For CoRh (R-3m), we want to find the strain along [11-20] under uniaxial stress at which the density comes to 10.404 g/cm³, within 0.007 g/cm³. We answer this with calculations using PBE in VASP 6.6.1. We cannot choose any setting we like here. The only ones we can run are -1, 0, +1 and +2 %.

As a starting point we choose 0 %, and the calculation gives 10.498 g/cm³. Let us use what we know from physics. The current value is too high, and stretching a crystal usually lowers its density. That points us toward +2 %, and the calculation gives 10.402 g/cm³. We have reached 10.404 g/cm³ within the tolerance, and the search ends here. Interpolating between our results, we find that the value would be exactly 10.404 g/cm³ at about +1.96 %.